## Tuning the minimum direct gap of Si7SnC8 (P3m1) by shear strain between [11-20] and [0001]

Using GPAW with PBE, runs at several values of the shear strain between [11-20] and [0001] are made until the minimum direct gap of Si7SnC8 (P3m1) is within 0.005 eV of 2.361 eV. Runs are available only at the following settings: 0, +2.25, +4.5 and +6.75 %.

The search starts at 0 %, which gives 2.395 eV.

Since the first value, taken at one end of the available settings, was too high, the remaining candidates all lie on a single side. Next comes +2.25 %, and it gives 2.372 eV.

The last step went the right way but not far enough, so the next run goes further, to +4.5 %. It gives 2.349 eV.

The search ends without a match. Settings +2.25 % and +4.5 % are neighbours, and the target of 2.361 eV falls between their results, yet both miss the tolerance. The nearer one is +2.25 %, which gives 2.372 eV. Drawing a straight line between the two results puts 2.361 eV at roughly +3.3 %.

For reference, here are all the runs described above, in the order they were carried out.

| strain (%) | minimum direct gap (eV) |
|---|---|
| 0 | 2.395 |
| 2.25 | 2.372 |
| 4.5 | 2.349 |